### A screen of crystals of space group Pmm2 for a chosen Young's modulus

Using MACE with MACE-MPA-0+D3(BJ), we calculate the Young's modulus of 8 crystals of space group Pmm2 one at a time, until one reaches 108.6 GPa within 6.0 GPa. Below, each candidate is listed with its formation energy from earlier calculations.

```
candidate     formation energy (eV/atom)
BaHf2PbO6                        -3.2041
KLaHf2O6                         -3.5370
BaZr2PbO6                        -3.0497
Al2In2As3P                       -0.3076
MgSn3O4                          -1.7134
ZrHfSeO3                         -2.9256
WMo3S8                           -0.9815
AlGaIn2Sb3As                     -0.1057
```

Guiding the search is a trend seen earlier in crystals of space group Pmm2, whose members with a higher formation energy mostly show a lower Young's modulus.

The first candidate is AlGaIn2Sb3As, with a Young's modulus of 56.4 GPa.

Since the result falls short, the next pick has a lower formation energy: WMo3S8 at -0.9815 eV/atom, yielding 107.5 GPa.

That matches the target of 108.6 GPa, and the search among crystals stops here.